The aim is to identify, among 10 crystals of space group Pmmn, one with an effective hole mass of 0.872 mₑ within 0.040 mₑ, and to this end the candidates are calculated one at a time with PBE in VASP 6.6.1.

The band gap of each candidate, known from earlier calculations, is listed in the following table.

```
candidate,band gap (eV)
MgZnO2,1.877
LiMnO2,1.276
TiSi2SnO8,1.763
Ta2S5,1.103
Y4AlInN6,0.949
Sc4AlGaN6,0.664
Sc4GaInN6,1.006
ZrHfS4,0.825
Sc4AlInN6,0.937
ScInN2,1.655
```

The choice of candidates is guided by earlier results for crystals of space group Pmmn, in which the effective hole mass is mostly larger where the band gap is larger.

The search begins with Sc4GaInN6, whose effective hole mass comes out as 0.538 mₑ.

The result is too low, so a candidate with a larger band gap is needed, and LiMnO2, at 1.276 eV, gives 0.857 mₑ.

The search therefore ends with this crystal, which matches the target of 0.872 mₑ after two runs.